Target: a shear modulus of 166 GPa, with a tolerance of 4 GPa, from a pool of 9 crystals of space group Cmmm. We calculate candidates one by one with PET-OMat-S in UPET 0.3.1. Here is the volume per atom of each candidate, as found in earlier calculations.

| candidate | volume per atom (Å³) |
|---|---|
| Cs2Pb2BrCl5 | 38.7 |
| Fe3Co2Ni | 11.4 |
| In3Ni2Cu | 18.0 |
| W3MoO12 | 14.2 |
| Al3Rh5 | 13.8 |
| ThFeB4 | 10.4 |
| MnZn6 | 15.3 |
| NbFeO4 | 11.6 |
| TiNb | 17.7 |

We can use what is known for crystals of space group Cmmm. In earlier results, those with a larger volume per atom mostly had a lower shear modulus, so that is how we pick.

The first calculation, for Al3Rh5, gives a shear modulus of 79 GPa. Too low, which points to a smaller volume per atom. ThFeB4, at 10.4 Å³, gives 164 GPa. That is close enough to 166 GPa. This crystal is the answer, and the search took two runs.